We search for the strain along [100] under uniaxial stress that sets the volume per atom of Re3B (Cmcm) to 12.528 Å³ within 0.004 Å³. Each run uses PET-OMat-S in UPET. Calculations are available only at -2.4, -1.6, -0.8 and 0 %.

At 0 %, the first calculation yields 12.587 Å³. The current result is too high. It is known that stretching a crystal usually gives it more volume. This points to -0.8 %, which yields 12.558 Å³. A linear estimate places the target near -1.63 %. The closest available setting is -1.6 %. The run gives 12.528 Å³. The search is complete after three runs, as this result lies within the tolerance.